Screening crystals of space group P-6m2 for a target volume per atom

Target: a volume per atom of 16.23 Å³, within 0.80 Å³, among 10 crystals of space group P-6m2. Candidates are computed in turn with PBE in VASP.

Each candidate's mean atomic mass is known beforehand and listed below.

\begin{tabular}{lr}
\hline
candidate & mean atomic mass (u) \\
\hline
Cr3Fe3Ge2 & 58.60 \\
CrFeCN & 33.46 \\
Al3Cu3Ag2 & 60.92 \\
Ba2Zr2Te3Se3 & 107.68 \\
AlGaIn2O6 & 42.23 \\
Gd2Se2S & 100.90 \\
NaLiHg & 76.84 \\
La2HfSe2N2 & 91.75 \\
ScAl2Sb3 & 77.37 \\
Na2NbAuO4 & 49.98 \\
\hline
\end{tabular}

Since a higher mean atomic mass has mostly meant a larger volume per atom for crystals of space group P-6m2 in earlier results, the next candidate is picked by its mean atomic mass.

First up is ScAl2Sb3, at 24.55 Å³.

To come down, the next choice is Na2NbAuO4, whose mean atomic mass of 49.98 u is lower. It gives 15.47 Å³.

This is the crystal that was wanted, and the search ends.